Reaching a target volume per atom in AlGa5P6 (Cm) by varying the strain along [010] under uniaxial stress

The aim is to find the strain along [010] under uniaxial stress at which the volume per atom of AlGa5P6 (Cm) reaches 20.72 Å³, within 0.02 Å³. Calculations with PBE in VASP are used to answer this. Only the settings -3, -2, -1 and 0 % were available for the runs.

We start at 0 %, where the calculation yields 20.85 Å³. At this point the result is too high. It is known that stretching a crystal usually gives it more volume. This points the search toward -2 %, where the value is 20.61 Å³. According to a straight line through the previous two runs, the target lies at about -1.1 %. At -1 %, the setting closest to this, the calculation gives 20.73 Å³. Since this falls within the tolerance, the search is finished.